**Screening crystals of space group Cc for a target band gap**

We search 10 crystals of space group Cc for a band gap of 3.11 eV, allowing a deviation of 0.06 eV. The calculations, one candidate at a time, use PBEsol in CP2K. The crystal structures used here had been relaxed beforehand with PBE. We can use the mean atomic mass, which is already known for all candidates, and which the table below lists.

```
candidate  mean atomic mass (u)
Li2GeS3                      30
Si2GeN4                      26
ZrTiN2O                      37
Li2GeSe3                     54
Li2GeSe2S                    46
SiGeO4                       27
ZrSi2N4                      29
HfSi2N4                      42
Si3Ge3N8                     30
Li2GeSeS2                    38
```

For crystals of space group Cc, earlier results suggest that a higher mean atomic mass mostly goes with a smaller band gap. This trend helps us decide which candidate to try next.

The first candidate is Li2GeS3, and the calculation gives 2.29 eV. Since we are below the target, the next candidate should have a lower mean atomic mass. We choose Si2GeN4, whose mean atomic mass is 26 u, and get 3.14 eV. The calculation for Si2GeN4 gives 3.14 eV, within the tolerance, so we stop here after two runs.